We ask at which biaxial strain in the (100) plane the strain normal to the plane of TiRu2Mo (P4/mmm) reaches -1.244 % within 0.100 %, and answer this with PBEsol calculations in VASP. We compute this quantity only at -1.6, -0.8, +0.8 and +1.6 %.

The first run, at -1.6 %, gives 1.423 %. The value so far is too high. Since a crystal that is stretched in a plane usually gets thinner across it, the next run uses -0.8 %, which gives 0.686 %.

Drawing a straight line through the two latest results places the target at about +1.29 %. At the nearest setting, +1.6 %, we find -1.234 %. The value at +1.6 %, -1.234 %, satisfies the target, so we stop after three runs.